Screening films that contain sulfur for a target electron affinity

HSE03 calculations in VASP, done one candidate at a time, are used to find which of 8 films that contain sulfur has an electron affinity within 0.05 eV of 3.79 eV. The structures were not relaxed with the method used for these calculations. They come from an earlier relaxation with PBEsol.

Earlier calculations provide the band gap of all candidates, listed here.

| candidate | crystal structure | film | band gap (eV) |
|---|---|---|---|
| LiAlS2(11-20) | P3m1 | 11.3 Å | 3.196 |
| MgHg2SeS2(100) | I-4m2 | 6.3 Å | 1.712 |
| TiS2(110) | I-42d | 5.7 Å | 1.648 |
| Be3CdSeS3(11-20) | R3m | 5.4 Å | 2.499 |
| Na2SO4(010) | Fddd | 7.3 Å | 5.613 |
| Cd2TeS(11-20) | – | 8 Å, Te at the surface | 2.577 |
| SnS(010) | Pnma | 4.0 Å | 1.678 |
| TiAg4S4(100) | I-42m | 11.8 Å | 1.521 |

The choice is guided by earlier results for films that contain sulfur, in which a larger band gap mostly goes with a smaller electron affinity. First, Na2SO4(010) is calculated, with a result of 1.84 eV. The result lies below the target, so we pick Cd2TeS(11-20), whose band gap of 2.577 eV is smaller. Its result is 3.52 eV. From a straight line through the two most recent results, the target corresponds to a band gap of about 2.089 eV. The closest remaining crystal is MgHg2SeS2(100) (1.712 eV), with a result of 4.13 eV. We next take Be3CdSeS3(11-20), whose band gap of 2.499 eV is closest to the linear estimate of 2.194 eV from the last two results. It gives 3.80 eV. With this result inside the tolerance, the search stops here, after four runs.